### Selection of films that contain germanium by ionisation energy

The target is an ionisation energy of 5.4 eV, with a tolerance of 0.1 eV. The candidates are 12 films that contain germanium. The ionisation energy comes from r2SCAN calculations in the unnamed code, one crystal at a time.

The mean nearest-neighbour distances of the candidates come from earlier calculations. They are as follows.

| candidate | crystal structure | film | mean nearest-neighbour distance (Å) |
|---|---|---|---|
| Ge2SnO6(001) | C2/c | 10.6 Å | 1.7908 |
| Ag2GeO3(100) | Pmmn | 7.6 Å | 1.8860 |
| La3ScGe3(11-20) | P-6m2 | 9.4 Å | 2.8459 |
| MgGeN2(11-20) | P3m1 | 9.6 Å | 1.8501 |
| GeSn4Te5(100) | I4 | 14.7 Å | 2.9028 |
| GeSn4Te4Se(11-20) | R3m | 8.7 Å | 2.8454 |
| TiNiGe(110) | half-Heusler | 7.9 Å | 2.3626 |
| LiGeBO4(100) | I-4 | 9.0 Å | 1.5639 |
| HfGeO4(101) | I4_1/a | 13.2 Å | 1.8174 |
| TiGeO4(010) | Cmmm | 12.9 Å | 1.8585 |
| Li2GeO3(100) | Cmc2_1 | 14.5 Å | 1.7929 |
| MgAg2GeTe4(100) | I-42m | 9.5 Å | 2.6317 |

Earlier data on films that contain germanium link the mean nearest-neighbour distance to the ionisation energy. A larger mean nearest-neighbour distance there mostly means a lower ionisation energy. This directs the search. First candidate: Ge2SnO6(001), with an ionisation energy of 7.5 eV. Above the target. The search turns to TiNiGe(110), whose mean nearest-neighbour distance is 2.3626 Å, a larger value. Its result is 4.2 eV. The value falls short. Moving to a smaller mean nearest-neighbour distance, the next candidate is Ag2GeO3(100) (1.8860 Å). It gives 5.4 eV. The crystal meets the target. No further candidates are needed.